## Finding a crystal with a target minimum direct gap among crystals of 5 elements

Which of 12 crystals of 5 elements has a minimum direct gap of 6.85 eV, within 0.09 eV? We answer this by calculating the minimum direct gap with G0W0@PBE in VASP, one candidate after the other. The relaxation of the structures was carried out with PBE, before the calculations reported here.

Each candidate's mean atomic mass is known in advance. The values are:

| candidate | mean atomic mass (u) |
|---|---|
| BaTiSnPbO6 (F-43m) | 61 |
| KCaCO3F (P-6m2) | 23 |
| ZrHfTiSiO8 (I-4m2) | 39 |
| RbSrLaTeO6 (F-43m) | 54 |
| BaCaYNbO6 (F-43m) | 46 |
| MgZnSiGeO6 (R3) | 29 |
| Ti2PdPtSiGe (Pmm2) | 83 |
| BaSrHfTiO6 (F-43m) | 55 |
| MgHfZnSiO6 (R3) | 39 |
| KPbCO3F (P-6m2) | 46 |
| TaNbAl2N4O2 (P1) | 42 |
| LaScAlBiO6 (R3) | 52 |

The search is guided by a trend seen in earlier results for crystals of 5 elements. Those with a higher mean atomic mass mostly have a smaller minimum direct gap. Our first calculation, for ZrHfTiSiO8, gives a minimum direct gap of 5.85 eV. Too low, so we choose a lower mean atomic mass. The next candidate is MgZnSiGeO6 (29 u), which gives 5.59 eV. Against the rule of thumb, MgZnSiGeO6 takes us further from the target. Clearly other factors matter besides the mean atomic mass, so the search continues. Since the value is too low, we pick KCaCO3F, whose mean atomic mass is lower at 23 u. The calculation gives 6.88 eV. Its result is within the tolerance, so the search stops here with this crystal as the answer.